We search for the biaxial strain in the (111) plane at which the maximum zone-centre phonon frequency without LO shift of Si (diamond) equals 534.3 cm⁻¹ within 1.0 cm⁻¹, using LDA in ABINIT. Runs can only be done at -2.4, -1.2, 0, +1.2 and +2.4 %. Nothing in between is available.

At 0 %, the first calculation yields 513.5 cm⁻¹. The value is below the target. To find the direction, a second run is made at +1.2 %, giving 508.4 cm⁻¹. The value moved away from the target. Turning to the other side, at −2.4 %, gives 533.8 cm⁻¹. The target of 534.3 cm⁻¹ is met within the tolerance, and the search finishes after three runs.

The table lists all runs described above, in the order in which they were made.

```
strain (%)  max. phonon at Γ, no LO shift (cm⁻¹)
0                                          513.5
1.2                                        508.4
−2.4                                       533.8
```